We want to find the share of Ir replaced by Rh at which AlIr (CsCl type) has a volume per atom of 13.35 Å³, within 0.01 Å³. To find it, we use calculations with PBEsol, carried out in Quantum ESPRESSO. Calculations are available only at the following settings: 0, 25, 50, 75 and 100 %.

We start at 25 % and obtain 13.31 Å³. This is too low, and a single run does not show which way to go. So a second run is made at 0 %. It gives 13.36 Å³. The search therefore ends after two runs, since the result is within the tolerance.